Here we look for a biaxial strain in the (001) plane that brings the density of TaVH (Cm) to 11.984 g/cm³. The tolerance is 0.010 g/cm³. The runs use PBEsol in CP2K. Only a fixed set of settings can be run: -3, -2, -1 and 0 %.

First run: at 0 %, we get 11.689 g/cm³.

With the value too low, we look to what we know: stretching a crystal usually lowers its density. This points to -1 %, which gives 11.766 g/cm³.

A straight line through the last two runs reaches the target at about -3.8 %. The nearest available setting is -3 %. It gives 11.980 g/cm³.

That is within the tolerance, so the search stops here.

All the runs above are gathered in the next table. The order is the order in which they were run.

```
strain (%)  density (g/cm³)
0                    11.689
-1                   11.766
-3                   11.980
```